# Finding a given volume per atom among crystals of three elements

The aim is to identify, among 11 crystals of three elements, a crystal with a volume per atom of 25.932 Å³ within 0.600 Å³, calculating the volume per atom of one candidate after another with PBEsol in CP2K 2026.2.

The following table lists the candidates with the mean atomic mass of each, taken as known.

| candidate | mean atomic mass (u) |
|---|---|
| CuPd2Sn (P4/mmm) | 98.77 |
| SnSiO4 (I4_1md) | 35.13 |
| CaIr2As2 (I4/mmm) | 114.87 |
| MoSnSe4 (Imma) | 88.42 |
| AgAuPb2 (Heusler) | 179.81 |
| Al3Ni4Pt (Im-3m) | 63.85 |
| LuNiBi (half-Heusler) | 147.55 |
| GaAlN2 (P4/mmm) | 31.18 |
| Ti8Ge7C (F-43m) | 56.46 |
| LuAlO3 (P3m1) | 49.99 |
| Si2GeSn (Pm) | 61.88 |

The choice is guided by earlier results for crystals of three elements, in which the mean atomic mass and the volume per atom mostly rise together. The first candidate is Ti8Ge7C, with a calculated volume per atom of 21.732 Å³. As the result is too low, the search moves to a higher mean atomic mass and takes MoSnSe4 (88.42 u), which comes out at 25.731 Å³. This meets the target of 25.932 Å³ within the tolerance, so this crystal is the match, after two runs.